## Finding the strain along [11-20] under uniaxial stress that gives Eu2TeO (R-3m) a target mean nearest-neighbour distance

Calculations with MACE-MPA-0 in MACE are used to find out at which strain along [11-20] under uniaxial stress the mean nearest-neighbour distance of Eu2TeO (R-3m) equals 2.7309 Å, to within 0.0040 Å. Calculations are possible at 0, +0.8, +1.6 and +2.4 %. Settings in between these values are not covered.

The first run, at 0 %, gives 2.7815 Å.

Because the first run was made at an extreme setting and came out too high, every remaining choice lies on one side of it. The workflow therefore moves to +1.6 %, and this run returns 2.7417 Å.

A linear estimate from the last two results places the target near +2.03 %. The next run is therefore at +2.4 %, the closest setting available, and it gives 2.7223 Å.

No available setting meets the tolerance. The neighbouring settings +1.6 % and +2.4 % give results on either side of 2.7309 Å, and of the two, +2.4 % comes closest with 2.7223 Å. Interpolating linearly between them places the target near +2.05 %.